The biaxial strain in the (110) plane at which CdTe (zinc blende) reaches a target in-plane stress

The question here is which biaxial strain in the (110) plane gives CdTe (zinc blende) an in-plane stress of 0.635 GPa, within 0.070 GPa. We calculate the in-plane stress with PET-OMAD-S, using UPET 0.3.1. We can only run the calculations at -1, -0.5, +0.5 and +1 %.

The search starts at +0.5 %, where the result is 0.333 GPa. So far the result is too low. We know that more stretching needs more tensile stress. This points to +1 %, which yields 0.668 GPa. This meets the target of 0.635 GPa within the tolerance, and the search finishes after two runs. Interpolation between the runs places the exact value of 0.635 GPa at about +0.951 %.